# Tuning the minimum optical phonon frequency of C (single layer) through the biaxial strain in its plane

The aim is to find the biaxial strain in its plane that brings the minimum optical phonon frequency of C (single layer) to 780.1 cm⁻¹ within 3.0 cm⁻¹. We calculate this with GFN1-xTB in tblite. We compute this quantity only at -2.4, -1.2, 0, +1.2 and +2.4 %.

Starting at 0 %, we obtain a value of 767.5 cm⁻¹. A second run at -1.2 % gives 750.8 cm⁻¹. It is needed because the first value is too low and one run does not show which way to move. Drawing a straight line through the two latest results places the target at about +0.9 %. At the nearest setting, +1.2 %, we find 780.1 cm⁻¹. This run satisfies the tolerance and completes the search.